Sought: the shear strain between [0001] and [1-100] that gives Zr2Hf3C5 (R-3m) a mean nearest-neighbour distance of 2.3010 Å ± 0.0040 Å. Method: PET-OMat-S. Program: UPET 0.3.1. Calculations are available only at 0, +1.8, +3.6 and +5.4 %.

The search begins at 0 % with a result of 2.3319 Å. The value from the first run, taken at the outermost setting, was too high. This left one side of the range open, and +1.8 % was tried next, with the result 2.3126 Å.

The straight line through the previous two results meets the target at roughly +2.9 %, so the next run is at +3.6 %, the closest setting available. It gives 2.2932 Å. Between the adjacent settings +1.8 % and +3.6 % the result passes the target 2.3010 Å, but neither value is within the tolerance. The nearest result belongs to +3.6 % and is 2.2932 Å. Interpolating linearly, the target would be reached at about +2.9 %.